## Screening crystals that contain lead by mean nearest-neighbour distance

One at a time, candidates from 12 crystals that contain lead are calculated with TM in VASP until one shows a mean nearest-neighbour distance of 2.2293 Å, within 0.0300 Å.

The search can draw on the mean atomic mass of each candidate, already known and given in the table below.

```
candidate                  mean atomic mass (u)
BaPbO3 (cubic perovskite)                 78.51
La2SnPbO2 (P4mm)                         105.95
La4SnPb3O4 (I4mm)                        113.33
Zn3PbTe4 (Pm-3m)                         114.22
RePbF6 (R-3m)                             63.42
ZnPbTe2 (P-4m2)                          131.94
ZnPb3Te4 (P-43m)                         149.67
TaRuPb2O6 (P4/mmm)                        79.24
Cu2PbO2 (I4_1/amd)                        73.26
PbO2 (Pa-3)                               79.73
Pb2Bi2O7 (Fd-3m)                          85.85
CaPbO3 (R-3)                              59.05
```

Previous results for crystals that contain lead show mean atomic mass and mean nearest-neighbour distance rising mostly together, those with a higher mean atomic mass having a larger mean nearest-neighbour distance. This guides the selection. The calculation for the first candidate, Cu2PbO2, yields 1.9805 Å. Too low a result calls for a higher mean atomic mass. The choice falls on Pb2Bi2O7, whose mean atomic mass is 85.85 u, and it gives 2.2323 Å. After two runs, Pb2Bi2O7 is found to meet the target, with 2.2323 Å.